This memo describes a search for the share of Cd replaced by Hg at which Zn2Cd3Te5 (Imm2) has a volume per atom of 31.56 Å³, within 0.01 Å³. Each run is a calculation with Stillinger-Weber in LAMMPS. Calculations can be run only at the following settings: 0, 33.3, 66.7 and 100 %.

At 100 %, the first calculation gives 31.44 Å³.

The starting setting sat at the edge of what is available, and the value it produced is too low. That leaves only settings on one side. Running 33.3 % next gives 31.56 Å³. This is within the tolerance, so the search ends here after two runs.